Finding the strain along [0001] under uniaxial stress that gives MnCoS2 (R-3m) a target Fermi velocity

Task: find the strain along [0001] under uniaxial stress at which the Fermi velocity of MnCoS2 (R-3m) reaches 2.99 ×10⁵ m/s, within 0.01 ×10⁵ m/s. Each run calculates the Fermi velocity with LDA in SIESTA. The structures were relaxed beforehand with PBEsol. The available settings are -2, -1, 0, +1 and +2 %. Runs at other settings are not possible.

The search starts at 0 % with a result of 2.94 ×10⁵ m/s.
The result lies below the target, and a single run gives no direction. The run at +2 % gives 2.83 ×10⁵ m/s.
The last two runs give a linear estimate of about −0.9 %, so the next run is at −1 %, the nearest available setting. It gives 2.99 ×10⁵ m/s.
This is within the tolerance, so the search ends.